### Matching of a target formation energy within a set of crystals of 5 elements

The task is to identify which of 12 crystals of 5 elements has a formation energy of −0.891 eV/atom within 0.100 eV/atom. Candidates are calculated one after another with PBEsol, using Quantum ESPRESSO. For each candidate, the mean nearest-neighbour distance has been obtained in earlier calculations. These values are collected in the table below.

```
candidate      structure  mean nearest-neighbour distance (Å)
MgZn2CdSe2S2          P2                                 2.41
ScAlGaInO6            R3                                 1.96
BaSrHfPbO6         F-43m                                 2.24
AlGa2InSb2As2         Pm                                 2.53
AgAu3Hg4Te4I4         Pm                                 2.72
NaLaTiNbO6         F-43m                                 2.11
Zn4Hg2Te4SeS          C2                                 2.54
TiRuWMoO8             Pm                                 1.93
ScAlGaInN4            Pm                                 1.96
AlGa2InBi2As2         Pm                                 2.56
Sr2Ti2Sb2OF2      I4/mmm                                 2.40
Sc3Al3GaBN8           Pm                                 1.84
```

Candidates were chosen with reference to earlier results for crystals of 5 elements, which show that a larger mean nearest-neighbour distance mostly goes with a higher formation energy.

The search is started with TiRuWMoO8, which gives −2.060 eV/atom. With the result below the target, BaSrHfPbO6 is selected next for its larger mean nearest-neighbour distance of 2.24 Å. This yields −2.599 eV/atom. Against the expected tendency, BaSrHfPbO6 gives a value further from the target, so the mean nearest-neighbour distance cannot be the sole criterion. Further calculations are performed. A crystal with a larger mean nearest-neighbour distance is required because the result lies below the target. AgAu3Hg4Te4I4, with a mean nearest-neighbour distance of 2.72 Å, is calculated next and gives −0.162 eV/atom. The straight line through the latest two results reaches the target near a mean nearest-neighbour distance of 2.58 Å. AlGa2InBi2As2, whose mean nearest-neighbour distance of 2.56 Å is the closest of the remaining candidates, is calculated next and gives −0.072 eV/atom. The result for AlGa2InBi2As2 moved away from the target, contrary to the rule of thumb, so the mean nearest-neighbour distance alone does not determine the outcome. The search is continued. As the value exceeds the target, a candidate with a smaller mean nearest-neighbour distance is chosen, namely MgZn2CdSe2S2 (2.41 Å), which yields −0.827 eV/atom. This crystal is thus the one sought, and no further candidates were calculated. In total, five runs were made.